Matching a set maximum zone-centre phonon frequency without LO shift among crystals of four elements

Target: a maximum zone-centre phonon frequency without LO shift of 148.3 cm⁻¹, within 30.0 cm⁻¹, among 14 crystals of four elements. Candidates are run one by one with SevenNet-0 in SevenNet. Each candidate's mean atomic mass is known beforehand, as listed below.

| candidate | structure | mean atomic mass (u) |
|---|---|---|
| Zr2Ti2VN5 | R-3m | 40 |
| Sr4IrSbO8 | C2/m | 57 |
| Sc2Ge3Te3Se3 | C2/m | 84 |
| ScTa2GaO8 | Imm2 | 50 |
| YScTa2O8 | Cm | 52 |
| Ba3Ti2RuO9 | P4/mmm | 50 |
| Na6AsPO8 | P23 | 23 |
| TiCrPb2O6 | P4/mmm | 61 |
| InAg7AuSn | Pm | 119 |
| Zr4AlInC2 | P-6m2 | 66 |
| SiGe2SnO8 | Cmmm | 35 |
| KIn2AgSe2 | P-3m1 | 89 |
| AlInCd3O6 | R3m | 52 |
| Sr3ZrHf2O9 | P-3m1 | 57 |

Guide for crystals of four elements, from earlier results: a higher mean atomic mass mostly comes with a lower maximum zone-centre phonon frequency without LO shift.

1. Sc2Ge3Te3Se3 is run first and yields 191.2 cm⁻¹.
2. Too high. Next comes KIn2AgSe2, with a higher mean atomic mass of 89 u, giving 164.8 cm⁻¹.

This crystal is the one looked for, found after two runs.